### Share of Hf replaced by Bi as a control on the lattice parameter a of Hf4N3 (I4/mmm)

The aim here is to find the share of Hf replaced by Bi at which Hf4N3 (I4/mmm) attains a lattice parameter a of 4.5984 Å, to within 0.0100 Å. The lattice parameter a is computed with PBEsol in VASP. It should be kept in mind that the calculations were restricted to 0, 5, 12.5 and 25 %.

The first run, at 25 %, gives 4.7154 Å.

A value that is too high at the very end of the range leaves only one direction open. The search accordingly moves to 12.5 %, where the result is 4.6016 Å.

That result is close enough to the target, so no further runs are needed. In total the search took two runs.